This entry records a search for the share of Na replaced by K at which Na3SbS4 (I-43m) has a formation energy of -0.86 eV/atom, to within 0.01 eV/atom. All runs use SevenNet-l3i5 in SevenNet. No settings other than 0, 33.3, 66.7 and 100 % could be computed in this series.

At 100 %, the result was -0.91 eV/atom. Because the first run was made at the extreme setting and its result was too low, the search can proceed in one direction only. The run at 66.7 % followed and gave -0.87 eV/atom. This result falls within the accepted tolerance around the target of -0.86 eV/atom. No further setting was tested.